**Searching crystals of space group P-6m2 that contain nitrogen for a chosen maximum zone-centre phonon frequency without LO shift**

Using PET-OMAD-S+D3(BJ) in UPET, we will calculate the maximum zone-centre phonon frequency without LO shift of 8 crystals of space group P-6m2 that contain nitrogen one by one until we find one at 929.39 cm⁻¹, allowing a deviation of 9.00 cm⁻¹.

Before we start, let's look at the mean nearest-neighbour distance of each candidate, as found in earlier calculations.

```json
[
  {"candidate": "GaBAsN", "mean nearest-neighbour distance (Å)": 1.89},
  {"candidate": "AlBAsN", "mean nearest-neighbour distance (Å)": 1.87},
  {"candidate": "AlGa3B4P4N4", "mean nearest-neighbour distance (Å)": 1.83},
  {"candidate": "AlGa3B4Sb4N4", "mean nearest-neighbour distance (Å)": 2.00},
  {"candidate": "B2PN", "mean nearest-neighbour distance (Å)": 1.68},
  {"candidate": "AlBPN", "mean nearest-neighbour distance (Å)": 1.82},
  {"candidate": "Be2GaN2Cl", "mean nearest-neighbour distance (Å)": 1.88},
  {"candidate": "Sc5AlN6", "mean nearest-neighbour distance (Å)": 2.09}
]
```

Earlier results for crystals of space group P-6m2 that contain nitrogen show that those with a larger mean nearest-neighbour distance mostly have a lower maximum zone-centre phonon frequency without LO shift. We can use this to guide the choice. As a first try, Sc5AlN6 gives 774.85 cm⁻¹. This is too low, so a crystal with a smaller mean nearest-neighbour distance is taken next: AlGa3B4Sb4N4, with 2.00 Å. It gives 934.91 cm⁻¹. This crystal matches the target, which ends the search after two runs.